ZrHf2O6 (P-3m1): adjusting pressure to reach a set band gap

Task: find the pressure at which the band gap of ZrHf2O6 (P-3m1) reaches 3.60 eV, within 0.01 eV. Calculations with PBEsol in VASP 6.6.1 answer this. The available settings are 0, 2.5, 5 and 10 GPa, and nothing in between can be run.

The first run, at 0 GPa, gives 3.51 eV. Already at an end of the range, the first run gave a value that is too low. That leaves settings on one side only. Next is 5 GPa, which gives 3.56 eV.

By a linear estimate, the target lies near 9.0 GPa. The next run uses the nearest setting, 10 GPa, and returns 3.60 eV. Here the search ends, since the result is within the tolerance.

The table gives every run, in order of execution.

```json
[
  {"pressure (GPa)": 0, "band gap (eV)": 3.51},
  {"pressure (GPa)": 5, "band gap (eV)": 3.56},
  {"pressure (GPa)": 10, "band gap (eV)": 3.60}
]
```